## Going through crystals of space group R32 for one with the wanted band gap

Which of these 15 crystals of space group R32 has a band gap of 2.12 eV, give or take 0.20 eV? We work through them one by one with PBE runs in SIESTA 5.4.2. For a start, here is the formation energy of each candidate from earlier calculations.

| candidate | formation energy (eV/atom) |
|---|---|
| Ni6BiSb5 | -0.1211 |
| ScAlO3 | -3.3227 |
| LaIn2BO6 | -1.9078 |
| CrMo2N3 | -0.6369 |
| LaGa2BO6 | -2.0124 |
| Ta3P2C | -0.5439 |
| TaMo2N3 | -0.8010 |
| W3P2C | -0.1445 |
| ZrCdO3 | -2.4820 |
| LaAl2BO6 | -2.5877 |
| LaSn2PbO6 | -1.8331 |
| Ba2Sc3Au3O8 | -1.9264 |
| LuYO3 | -3.5607 |
| BaLaSn2O6 | -2.2578 |
| ScBiO3 | -2.3923 |

Among crystals of space group R32, a higher formation energy mostly goes with a smaller band gap in earlier results. We use that to guide the choice.

Starting with LuYO3: 4.33 eV. The last result is above the target, so the search moves to a higher formation energy. LaGa2BO6, with -2.0124 eV/atom, gives 1.09 eV. From a straight line through the last two results, we'd want a formation energy near -2.5046 eV/atom. ZrCdO3 comes nearest (-2.4820 eV/atom) and gives 2.32 eV. This one fits 2.12 eV within the tolerance, so the search ends here after three runs.